### Tuning the mean nearest-neighbour distance of Ta2NbN3 (R32) by biaxial strain in the (10-10) plane

We searched for the biaxial strain in the (10-10) plane that brings the mean nearest-neighbour distance of Ta2NbN3 (R32) to 2.1862 Å within 0.0020 Å, calculating each setting with PBEsol in SIESTA. Calculations are available only at -1.6, -0.8, 0, +0.8 and +1.6 %, so the answer is limited to these settings.

Starting at 0 %, we obtain 2.2121 Å. So far the result is too high. Because stretching a crystal usually moves its atoms apart, the search continued with -0.8 % and obtained 2.2000 Å. From a straight line through the two latest points, the target should lie at about -1.71 %. The closest setting, -1.6 %, gives 2.1868 Å. The result falls within the tolerance, so no further runs are needed. In total the search took three runs.